Finding the biaxial strain in the (0001) plane that gives NaTiBrN (R3m) a chosen Fermi velocity

For NaTiBrN (R3m), we look for the biaxial strain in the (0001) plane at which the Fermi velocity comes to 1.48 ×10⁵ m/s, within 0.01 ×10⁵ m/s. Each run is a calculation with PBEsol in VASP. Calculations are available only at the following settings: -1.5, 0, +1.5 and +3 %.

We start at 0 % and obtain 1.60 ×10⁵ m/s. The value is too high. Since one run cannot tell us in which direction to move, we try a second setting, +3 %, and obtain 1.45 ×10⁵ m/s. The results at 0 % and +3 % enclose the target. We therefore run at +1.5 %, in between, and get 1.52 ×10⁵ m/s. No available setting meets the target. The neighbouring settings +1.5 % and +3 % give results on either side of 1.48 ×10⁵ m/s, yet both fall outside the tolerance. The nearest is +3 %, with 1.45 ×10⁵ m/s, and linear interpolation between the two places the target at about +2.4 %.